### Searching crystals of space group P-6m2 for a wanted maximum zone-centre phonon frequency without LO shift

The task here is to pick out, from 11 crystals of space group P-6m2, one with a maximum zone-centre phonon frequency without LO shift of 1387 cm⁻¹ to within 30 cm⁻¹. The maximum zone-centre phonon frequency without LO shift is calculated one crystal after another, using r2SCAN+D3(BJ) in VASP.

For reference, the mean atomic mass of each candidate, known beforehand:

| candidate | mean atomic mass (u) |
|---|---|
| Al2TeSe | 65 |
| In2TeSe | 109 |
| B2PN | 17 |
| AlBSbN | 43 |
| MoTeSe | 101 |
| InSe | 97 |
| In2SeS | 85 |
| Ga2SeS | 63 |
| GaInS2 | 62 |
| AlBAsN | 32 |
| AlBPN | 21 |

Among crystals of space group P-6m2, a higher mean atomic mass has mostly gone with a lower maximum zone-centre phonon frequency without LO shift in earlier results, so the search uses that as a guide. Starting with InSe, the calculated maximum zone-centre phonon frequency without LO shift is 229 cm⁻¹. That's too low, so next is a crystal with a lower mean atomic mass: B2PN, at 17 u. It gives 1367 cm⁻¹. That matches the target of 1387 cm⁻¹, and the search is done after two runs.